Among 13 crystals that contain rubidium, we look for a volume per atom of 18.7 Å³. A deviation of up to 0.8 Å³ is accepted. Candidates are calculated one by one with PBE, using Quantum ESPRESSO. For every candidate, we already know the mean atomic mass:

| candidate | structure | mean atomic mass (u) |
|---|---|---|
| RbWN2F | P4/mmm | 63.26 |
| RbKCu2F6 | Fm-3m | 36.56 |
| Rb2TeF6 | Fm-3m | 45.84 |
| Rb2PtC2 | P-3m1 | 78.01 |
| Rb3TiF7 | P4/mbm | 39.75 |
| RbKLa2Se4 | C2/m | 89.78 |
| Rb2BaZnF6 | P4/mmm | 48.76 |
| RbSrLaMoO6 | F-43m | 50.39 |
| Rb3CuO2 | R-3c | 58.66 |
| Rb2TaNbO6 | P4/mmm | 54.08 |
| RbLaSeO | Pmm2 | 79.84 |
| RbZr2BiO6 | P4/mmm | 57.29 |
| RbNaTiF6 | F-43m | 30.03 |

Earlier results for crystals that contain rubidium give a useful rule. A higher mean atomic mass mostly comes with a larger volume per atom. So the mean atomic mass guides the choice.

1. We start with Rb2BaZnF6. The result is 21.4 Å³.
2. The result is above the target. Next: a crystal with a lower mean atomic mass, namely Rb2TeF6 (45.84 u). Result: 21.7 Å³.
3. This is further from the target, not closer. So mean atomic mass does not explain everything. The search continues after Rb2TeF6. Since the result is too high, we choose a crystal with a lower mean atomic mass. This is Rb3TiF7, at 39.75 u. Its result is 18.9 Å³.

The result is within the tolerance of the target. We have found the crystal.